Finding a crystal with a set change in volume per atom among zirconium-doped crystals

We searched 12 zirconium-doped crystals for one with a change in volume per atom of 2.1 % (within 0.1 %). Candidates were calculated one after another with r2SCAN+D3(BJ)-ATM in the unnamed code.

The table below lists the distance to the site's neighbours of each candidate, taken from earlier calculations.

| candidate | crystal structure | defect | mean distance to neighbours (Å) |
|---|---|---|---|
| Cu2ZnSnSe4 | I-4 | Zr-doped, cell of 40 atoms | 2.555 |
| Ga2O3 | C2/m | Zr-doped, cell of 30 atoms | 1.965 |
| HfTi2Pt4Sb4 | I-42m | Zr-doped, cell of 44 atoms | 2.704 |
| CaTa4O11 | P6_322 | Zr-doped, cell of 32 atoms | 2.080 |
| LiNbO3 | R3c | Zr-doped, cell of 40 atoms | 2.120 |
| InAs | zinc blende | Zr-doped, cell of 54 atoms | 2.618 |
| SnSe2 | CdI2 type | Zr-doped, cell of 27 atoms | 2.718 |
| Na3VO4 | I-42m | Zr-doped, cell of 32 atoms | 1.962 |
| ScPtSb | half-Heusler | Zr-doped, cell of 48 atoms | 2.717 |
| KNbO3 | Amm2 | Zr-doped, cell of 40 atoms | 2.092 |
| ScTaO4 | Pnc2 | Zr-doped, cell of 24 atoms | 2.103 |
| TiTe2 | CdI2 type | Zr-doped, cell of 27 atoms | 2.862 |

For zirconium-doped crystals, earlier results indicated that the change in volume per atom is mostly smaller where the distance to the site's neighbours is larger. The choice was guided by this. We started with Zr-doped ScTaO4, which gave 0.6 %. This was too low, so a crystal with a smaller distance to the site's neighbours came next: Zr-doped Na3VO4, whose distance to the site's neighbours is 1.962 Å. It gave 3.5 %. Joining the last two results by a straight line gave a distance to the site's neighbours of about 2.030 Å. We took Zr-doped CaTa4O11, the nearest remaining candidate at 2.080 Å, and got 2.2 %. That matched the target of 2.1 %, and no further crystals were checked.